# Selection of crystals that contain titanium by longitudinal speed of sound

Question: which of 13 crystals that contain titanium has a longitudinal speed of sound of 7.94 km/s, within 0.10 km/s? Method: LDA in GPAW 26.7.0, one candidate per run. Known values of mean atomic mass for the candidates:

| candidate | structure | mean atomic mass (u) |
|---|---|---|
| TiGaNi2 | Heusler | 58.7 |
| SrTiO3 | cubic perovskite | 36.7 |
| TiTaAl6 | Cmmm | 48.8 |
| PbTiO3 | cubic perovskite | 60.6 |
| TiTaGe2 | Amm2 | 93.5 |
| TiCoP | half-Heusler | 45.9 |
| TiTaC2 | P4/mmm | 63.2 |
| TiN | rock salt | 30.9 |
| TiRhSb | half-Heusler | 90.8 |
| TiBeSi | P6_3/mmc | 28.3 |
| LuTiRu2 | Heusler | 106.2 |
| TiAlCu | I4mm | 46.1 |
| TiAlAu | half-Heusler | 90.6 |

Earlier data on crystals that contain titanium link the mean atomic mass to the longitudinal speed of sound. A higher mean atomic mass there mostly means a lower longitudinal speed of sound. This directs the search. First candidate: TiAlAu, with a longitudinal speed of sound of 5.15 km/s. Too low. TiTaAl6 is chosen next for its lower mean atomic mass of 48.8 u. The result is 7.17 km/s. Linear estimate from the last two results: mean atomic mass of about 32.9 u. Nearest remaining candidate: TiN, at 30.9 u. Result: 10.36 km/s. The last two points, joined by a straight line, reach the target near a mean atomic mass of 44.5 u. TiCoP is the nearest candidate left (45.9 u). It gives 7.88 km/s. The search ends with this crystal, after four runs. Its result is within the tolerance.